**Finding the thickness of a film with (100) faces at which FeNi (P4/nmm) reaches a target net spin moment per atom**

Using PBE in GPAW 26.7.0, we searched for the thickness of a film with (100) faces at which the net spin moment per atom of FeNi (P4/nmm) equalled 1.729 μB within 0.002 μB. Runs could be carried out only at 3.7, 5, 6.2 and 7.5 Å, so the search was restricted to these settings.

We began at 7.5 Å and obtained 1.675 μB.

With the first run at the end of the available range and its result too low, every remaining candidate lay on one side. We took 6.2 Å next and obtained 1.729 μB. The value was within the tolerance of the target, which ended the search.